For LiNiO2 (R-3m), the question is which biaxial strain in the (0001) plane gives a Fermi velocity of 1.644 ×10⁵ m/s, within 0.005 ×10⁵ m/s. Calculations with WC, run in FLEUR MaX-R8.1, are used to answer it. Before these calculations, the structures had been relaxed with another method, PBEsol. For this question, results exist at 0, +1.2, +2.4 and +3.6 % only.

At +1.2 %, the starting point, the result is 1.599 ×10⁵ m/s. Since the result is too low and a single run gives no direction, the next calculation is at +2.4 %. The result is 1.563 ×10⁵ m/s. From the last two runs, a linear estimate places the target at roughly -0.3 %. The next run is at 0 %, the closest available setting, and yields 1.644 ×10⁵ m/s. The value is within the tolerance, which completes the search after three runs.